Finding a crystal with a chosen formation energy among crystals that contain caesium

The aim is to find which of 10 crystals that contain caesium has a formation energy of -1.36 eV/atom to within 0.07 eV/atom. Candidates are taken one at a time and calculated with PBE+U in VASP. Below are the candidates together with their known mean atomic mass.

```
candidate            mean atomic mass (u)
Cs3VF8 (P6_3mc)                        50
Cs2Ni2Bi2O7 (P-3m1)                    70
Cs2CaMnF6 (P4/mmm)                     47
Cs2Mn3SiF12 (R-3m)                     38
CsRbV2F8 (P4/nmm)                      39
Cs4CdNi3F12 (R-3m)                     52
Cs2MnTlF6 (R-3m)                       64
CsMnFeO4 (Cm)                          44
Cs2Fe2Ru2O7 (P-1)                      53
CsKCrF5 (Cmcm)                         40
```

To choose among the candidates, we relied on a trend seen in earlier results for crystals that contain caesium: a higher mean atomic mass mostly comes with a higher formation energy.

1. First we calculate Cs3VF8 and obtain -2.96 eV/atom.
2. To bring the value up, we take Cs2Ni2Bi2O7, which has a higher mean atomic mass (70 u). This gives -1.36 eV/atom.

This crystal is the one the search was after. Finding it took two runs in total.